Search over strain along [001] under uniaxial stress for a specified density of FeCo3Ni3Pd (P-4m2)

We require the strain along [001] under uniaxial stress that brings the density of FeCo3Ni3Pd (P-4m2) to 9.698 g/cm³ (tolerance 0.006 g/cm³). Runs were made with VASP 6.6.1 at the PBEsol level. For this study, calculations are possible at -2.4, -1.2, 0, +1.2 and +2.4 % and at no other setting.

We began at -2.4 %, which gives 9.725 g/cm³. It is known that stretching a crystal usually lowers its density. As the present value is too high, the next run uses 0 %, which returns 9.680 g/cm³.

A straight line through the last two runs reaches the target at about -1.0 %. The nearest available setting is -1.2 %, which gives 9.702 g/cm³. This meets the target of 9.698 g/cm³ within tolerance. The search is complete after three runs.